Calculations with r2SCAN, performed in VASP, are used to determine the pressure at which TaNb2VO10 (Pm) attains a lattice parameter c of 12.6191 Å, to within 0.0100 Å. The set of settings at which calculations were possible is limited to 0, 1.5, 3, 4.5 and 6 GPa.

A first run is made at 0 GPa, giving 12.8535 Å. Given that the present result is too high, and given that pressure usually shortens the lattice parameters, the appropriate next setting is 3 GPa. It gives 12.7145 Å.

A linear estimate from the last two runs places the target near 5.1 GPa. The closest setting that can be used is 4.5 GPa, and there the value is 12.6257 Å. This value meets the target of 12.6191 Å within the tolerance, so no further runs are required.